ZrPt3Si2Ge2 (Pm): strain normal to the plane controlled by biaxial strain in the (001) plane

The aim was to find the biaxial strain in the (001) plane for which the strain normal to the plane of ZrPt3Si2Ge2 (Pm) equals 2.82 % within 0.30 %. All runs used PBE in VASP. Calculations are available only at the following settings: -2, -1, +1 and +2 %.

An initial calculation at −1 % yields 1.34 %. It is known that a crystal that is stretched in a plane usually gets thinner across it. As the value so far was too low, the search moved to −2 %, where the result was 2.73 %. This lies within the tolerance of the target value, and the search therefore stops here.